We want to find the strain along [001] under uniaxial stress at which MgGeP2 (I-42d) has a band gap of 1.80 eV, give or take 0.01 eV. To do so, we run calculations with r2SCAN in the unnamed code. Only the following settings can be computed: 0, +0.8, +1.6 and +2.4 %.

Starting at 0 %, the calculation returns 1.73 eV.

The first run already used a setting at one end of the available range, and its result came out too low. That leaves only settings on one side to try, so the next run uses +0.8 %. It gives 1.78 eV.

The result has moved toward the target but has not reached it, so we continue to +1.6 % and get 1.80 eV.

This is close enough to the target of 1.80 eV, so the search stops after three runs.